Using VASP with HSEsol, I searched for the biaxial strain in its plane at which the work function of HfWTe4 (single layer) comes to 5.42 eV, within 0.01 eV. These runs start from structures that PBE had already relaxed. The runs are limited to the following settings: 0, +0.5, +1 and +1.5 %.

Starting at +0.5 % gives 5.45 eV. Above target. To see which way to go, the next run is at +1.5 %, with 5.54 eV. A linear estimate gives about +0.17 %. The closest available setting is 0 %, with 5.41 eV. Close enough to the target of 5.42 eV. Done after three runs.